# Finding a density match among crystals that contain nitrogen

Goal: among 11 crystals that contain nitrogen, find one with a density of 5.659 g/cm³, within 0.200 g/cm³. Density is calculated one candidate at a time with MACE-MPA-0 in MACE.

Candidates with their known mean atomic mass:

| candidate | mean atomic mass (u) |
|---|---|
| Zr3Hf3C2N2 (R3) | 86 |
| MgSnN2 (P3m1) | 43 |
| Sc2GaInN4 (I4/mmm) | 41 |
| Sc3AlIn2N6 (C2/m) | 40 |
| HfNbVN3 (I4mm) | 61 |
| Ta2NbN3 (Imm2) | 83 |
| TiNbMo2N4 (P3m1) | 49 |
| Sc5Al2N7 (C2/m) | 27 |
| YSc3Ga3In2N9 (P31m) | 44 |
| Hf2Ti2VN5 (Imm2) | 57 |
| VMoN2 (P3m1) | 44 |

The choice follows a trend seen before in crystals that contain nitrogen. A higher mean atomic mass there mostly means a higher density.

TiNbMo2N4 is run first and gives 7.955 g/cm³. The result is above target, so Sc5Al2N7, with a lower mean atomic mass of 27 u, is next. It gives 4.192 g/cm³. A straight line through the last two results puts the target at a mean atomic mass of about 36 u. Closest remaining: Sc3AlIn2N6 (40 u), giving 5.705 g/cm³. The result is close enough to 5.659 g/cm³, so this crystal is the one. Search finished.